I went looking among 12 crystals that contain chromium for one with a formation energy of -0.30 eV/atom (tolerance 0.06 eV/atom), running SevenNet with SevenNet-l3i5 on one candidate after another. Earlier calculations give the volume per atom for each candidate, as follows:

| candidate | volume per atom (Å³) |
|---|---|
| Cr6IrRuN2 (P4/mmm) | 11.16 |
| Hf4Cr3N7 (C2/m) | 10.63 |
| V2CrN3 (Immm) | 8.75 |
| Cr3Si (Fm-3m) | 11.63 |
| Cr3NiPb4 (P-3m1) | 23.05 |
| Ti2NbCr2N5 (R3m) | 9.54 |
| MnCrSb2 (P-3m1) | 20.26 |
| Cr2MoSn6 (C222) | 20.64 |
| NbCr2MoN2 (P4mm) | 11.19 |
| NbCrC (P3m1) | 12.29 |
| Hf2Nb2CrC5 (R3m) | 11.32 |
| Cr3NiAs4 (P-3m1) | 15.82 |

I chose with one rule in mind: for crystals that contain chromium, earlier results show the volume per atom and the formation energy mostly rise together, so a larger volume per atom points to a higher formation energy.

The first crystal I calculated was NbCr2MoN2, which gave -0.48 eV/atom.

As the last result was too low, the search moved to a larger volume per atom and took NbCrC (12.29 Å³), giving -0.15 eV/atom.

The last two points, on a straight line, suggest a volume per atom of about 11.79 Å³. Among those left, Cr3Si is nearest with 11.63 Å³. It came out at -0.27 eV/atom.

So this one fits, and I did not need to look further.